A search of crystals of space group Fm-3m for a given maximum zone-centre phonon frequency without LO shift

Out of 12 crystals of space group Fm-3m, I looked for one with a maximum zone-centre phonon frequency without LO shift of 340.44 cm⁻¹, within 20.00 cm⁻¹. Each candidate was calculated in turn using MACE-MPA-0 in MACE. The bulk modulus of each candidate is already known from earlier calculations and is listed in the table below.

| candidate | bulk modulus (GPa) |
|---|---|
| Mn8CN | 145.2 |
| BaTi2SnO6 | 175.6 |
| Ba2AlSbO6 | 143.8 |
| Ba2RuBiO6 | 124.0 |
| CaLaTi2O6 | 197.9 |
| Mg7Ta | 51.2 |
| La2ScAlO6 | 178.7 |
| NaLaTa2O6 | 206.9 |
| BaSrTi2O6 | 174.0 |
| Mg2Sc6O | 71.0 |
| La2MnGa6 | 60.1 |
| Sr2TiNbO6 | 169.4 |

For crystals of space group Fm-3m, earlier results suggest that a higher bulk modulus usually goes with a higher maximum zone-centre phonon frequency without LO shift. This trend helped to decide which candidate to try next.

The calculation for La2MnGa6, the first candidate, gives 196.15 cm⁻¹.

The result falls short of the target, so Mg2Sc6O was chosen for its higher bulk modulus (71.0 GPa). It gives 331.47 cm⁻¹.

This is close enough to 340.44 cm⁻¹ to meet the tolerance, so this crystal is the one that was wanted.